The target is a transverse speed of sound of 3.3 km/s ± 0.1 km/s. Among 10 crystals that contain iron, candidates are calculated one by one using PET-OMat-S (UPET).

For each candidate, the volume per atom is available from earlier calculations and is given in the table below.

```
candidate                volume per atom (Å³)
TaFeO4 (Cmcm)                            13.5
CaFe4HgO8 (R3m)                          12.5
Fe4CoNi5Ru2 (I4mm)                       11.7
NaMnFeO4 (Imma)                          11.6
CaMgFe4O8 (R3m)                          11.8
Fe3Ru (Cu3Au type)                       11.4
Mn2Fe2Co10NiPd (I4/mmm)                  11.4
MnFeCoPd (Pmmm)                          13.4
LuFeNiO4 (R3m)                           12.3
Fe3Co2Pt (P4/mmm)                        12.3
```

Previous results for crystals that contain iron establish a tendency for the transverse speed of sound to be lower where the volume per atom is larger. The search makes use of this. Initial candidate: Fe3Co2Pt, with 2.6 km/s. The last value lies below the target. Moving to a smaller volume per atom, Fe3Ru (11.4 Å³) is calculated, and 3.3 km/s is obtained. This crystal is therefore identified as the one sought, and no further candidates are examined.